We look for a crystal among 12 crystals of space group P4/mmm with a Young's modulus of 142 GPa, to within 9 GPa. Each run covers one candidate, with PET-OMat-S in UPET 0.3.1. For each candidate, the volume per atom from earlier calculations is listed below.

<table>
<tr><th>candidate</th><th>volume per atom (Å³)</th></tr>
<tr><td>SnPbSe2</td><td>28.98</td></tr>
<tr><td>Ga3InN4</td><td>10.74</td></tr>
<tr><td>MnZn2Au</td><td>14.93</td></tr>
<tr><td>KGdMo2O6</td><td>13.14</td></tr>
<tr><td>HfTiRu4Si4</td><td>15.38</td></tr>
<tr><td>NbAl6W</td><td>15.59</td></tr>
<tr><td>ScAlAs2</td><td>20.10</td></tr>
<tr><td>CoPdSi2</td><td>12.46</td></tr>
<tr><td>In4AuPd</td><td>23.59</td></tr>
<tr><td>TiTa2Mo3</td><td>16.53</td></tr>
<tr><td>TiCo6W</td><td>11.48</td></tr>
<tr><td>NbCo2Ru</td><td>13.05</td></tr>
</table>

Earlier results for crystals of space group P4/mmm show that those with a larger volume per atom mostly have a lower Young's modulus. This guides the choice.

1. SnPbSe2 comes first and gives 58 GPa.
2. Too low. We move to a smaller volume per atom and take In4AuPd (23.59 Å³), which gives 65 GPa.
3. The result is below the target, so the next candidate has a smaller volume per atom. ScAlAs2, at 20.10 Å³, gives 109 GPa.
4. The last two results, joined by a straight line, point to a volume per atom near 17.48 Å³. Among those left, TiTa2Mo3 at 16.53 Å³ is closest, and it gives 83 GPa.
5. TiTa2Mo3 goes against the expected trend and lands further from the target, so more than volume per atom matters here. The search continues. Since the value is too low, we pick KGdMo2O6, whose volume per atom is smaller at 13.14 Å³. The result is 139 GPa.

That matches the target of 142 GPa, so this crystal is the one sought. The search ends after five runs.